Which of the 9 crystals of two elements reaches a band gap of 5.02 eV, within 0.20 eV, follows from calculations with PBEsol+D3 in PySCF 2.15.1, run for one candidate at a time. The crystal structures come from an earlier relaxation with a different method, PBE. The table below gives the known mean atomic mass for all candidates.

```
candidate             mean atomic mass (u)
CdS (wurtzite)                        72.2
CdS (zinc blende)                     72.2
KI (CsCl type)                        83.0
SiO2 (P4_12_12)                       20.0
GdN (rock salt)                       85.6
Li2S (antifluorite)                   15.3
Li2Se (antifluorite)                  31.0
Li2O (antifluorite)                   10.0
ZnTe (zinc blende)                    96.5
```

The search relies on a trend from earlier results for crystals of two elements: where the mean atomic mass is higher, the band gap is mostly smaller.

CdS (wurtzite) comes first and gives 0.95 eV. That is too low, so the next candidate has a lower mean atomic mass: Li2S, with a mean atomic mass of 15.3 u. It gives 3.64 eV. The result falls short of the target. The search moves to a lower mean atomic mass and takes Li2O (10.0 u), which gives 5.04 eV. This crystal meets the target of 5.02 eV, so no further candidate follows.